I want to find which of 12 crystals that contain tin has a formation energy of -0.5092 eV/atom, within 0.0200 eV/atom. I calculate the formation energy for one candidate at a time with PBE+D3(BJ) in VASP.

I collected the mean nearest-neighbour distance of the candidates from earlier calculations:

```
candidate          mean nearest-neighbour distance (Å)
CuSn2 (I4/mmm)                                   2.854
TiSnN2Cl2 (Pmm2)                                 2.199
GeSn2Se4S2 (Cm)                                  2.585
WSnS4 (P-6m2)                                    2.500
ZnSnS3 (R3c)                                     2.444
GeSn4Se10 (P-3m1)                                2.703
TiSnTe4 (P3m1)                                   2.857
SnP2 (P2_1/m)                                    2.325
HgSnTeSe (R3m)                                   2.787
GeSn3Se7S (Pm)                                   2.632
In4Cu3Sn (P4mm)                                  2.826
GeSnSe4 (P-3m1)                                  2.659
```

Previous results for crystals that contain tin link a larger mean nearest-neighbour distance with a higher formation energy in most cases, and I choose the next candidate with that in mind. I started with GeSn4Se10 and got -0.3124 eV/atom. To bring the value down I chose GeSn2Se4S2, whose mean nearest-neighbour distance of 2.585 Å is smaller. Its result is -0.3267 eV/atom. The result is above the target, so I picked ZnSnS3, with a smaller mean nearest-neighbour distance of 2.444 Å. Result: -0.5299 eV/atom. The last two results point, along a straight line, to a mean nearest-neighbour distance near 2.458 Å. I ran WSnS4, whose mean nearest-neighbour distance is 2.500 Å, and got -0.4833 eV/atom. I am closing this search without a match. Going by the results so far and the rule I used to pick candidates, the crystal I want should have a mean nearest-neighbour distance between 2.444 Å and 2.500 Å, but none of the untried candidates falls in that range. The closest I got, after four runs, was -0.5299 eV/atom, for ZnSnS3.